Calculations with r2SCAN in VASP 6.6.1 were made to find at which thickness of a film with (11-20) faces the ionisation energy of AlBPN (P3m1) would come to 5.44 eV, with a tolerance of 0.02 eV. No settings other than 4.7, 6.3, 7.9 and 9.5 Å could be used for the runs.

A first run was made at 4.7 Å. It gave 5.56 eV. The first run used the extreme setting at one end of the available range, and its value was already too high. Only settings on one side of it could therefore bring the value down, and the next run used 6.3 Å, which gave 5.44 eV. It fell within the tolerance, so the search stopped at this point.